**The minimum direct gap of crystals that contain germanium and the search for a prescribed value**

Among 10 crystals that contain germanium, a crystal is sought whose minimum direct gap is 1.05 eV, to within 0.07 eV. For this purpose the minimum direct gap is calculated candidate by candidate with PBE using VASP.

The table below lists the mean nearest-neighbour distance of the candidates, as obtained in earlier calculations.

```
candidate	structure	mean nearest-neighbour distance (Å)
GeSnO3	C2/c	1.85
Ge2Sb2S5	Cm	2.49
ZnCdGe2O6	R3	1.95
Si2GePbO8	Pm	1.86
Hf2GeO6	Immm	2.14
Li8GePbO8	Amm2	1.91
Hf2SiGeO8	Cmmm	1.89
HfGeO4	P-6m2	1.81
Zr3GeO8	C2/m	2.00
Ge6Te3Se2S	C2	2.67
```

The choice is guided by a trend seen in earlier results for crystals that contain germanium: among them, a larger mean nearest-neighbour distance mostly goes with a smaller minimum direct gap.

As the first candidate, HfGeO4 is taken. Its minimum direct gap comes out as 4.15 eV. To lower the result, a crystal with a larger mean nearest-neighbour distance is required, and Ge6Te3Se2S, with 2.67 Å, is selected. It gives 0.25 eV. A straight line through the last two results places the target at a mean nearest-neighbour distance of about 2.49 Å. Of the candidates left, Ge2Sb2S5 comes nearest, with 2.49 Å, and it gives 0.50 eV. A linear estimate from the last two results puts the target at a mean nearest-neighbour distance of about 2.09 Å. The closest remaining candidate is Hf2GeO6 (2.14 Å), for which 1.08 eV is obtained. This crystal meets the target of 1.05 eV within the tolerance and is thus the one that was sought. The search required four runs.